Target: a lattice parameter a of 3.741 Å (tolerance 0.002 Å) for GaSe (P6_3/mmc), adjusted through the pressure. Method: PBE+D3(BJ), GPAW 26.7.0. Within this data set, the setting takes the values 0, 0.5, 1 and 1.5 GPa only.

The initial calculation at 0 GPa yields 3.777 Å. The value obtained so far is too high, and pressure usually shortens the lattice parameters. The search therefore moved to 0.5 GPa, where the result is 3.765 Å.

From a straight line through the previous two runs, the target is expected at about 1.50 GPa. The next run was therefore made at 1.5 GPa and gives 3.742 Å. This value lies within the tolerance of the target, and the search stops here.